The search covers 9 crystals of space group Amm2, with the goal of a band gap of 1.299 eV within 0.100 eV. One candidate at a time is calculated with r2SCAN, run in VASP. For each candidate, the formation energy has been computed before. The following table lists these values.

```
candidate     formation energy (eV/atom)
Sr2TiPbO6                          −2.64
YScAlN3                            −1.61
TiTaSi4                            −0.40
ZrGeO3                             −2.53
Ga2In6Te7S                         −0.39
K3Ta2NbB2O12                       −2.86
Be3CdSeS3                          −0.90
Cu5IrWMo                            0.25
AlGaIn6S8                          −0.71
```

Earlier results for crystals of space group Amm2 show that those with a higher formation energy mostly have a smaller band gap. This trend guides the choice of the next candidate.

We begin with Ga2In6Te7S, for which the calculation gives 0.203 eV. As the result falls short of the target, we turn to a crystal with a lower formation energy, namely YScAlN3 (−1.61 eV/atom), which yields 0.806 eV. A straight line through the last two results puts the target at a formation energy of about −2.61 eV/atom. Of the crystals left, Sr2TiPbO6 comes nearest (−2.64 eV/atom), and it gives 1.243 eV. That value is close enough to the target of 1.299 eV, so this crystal is the one sought.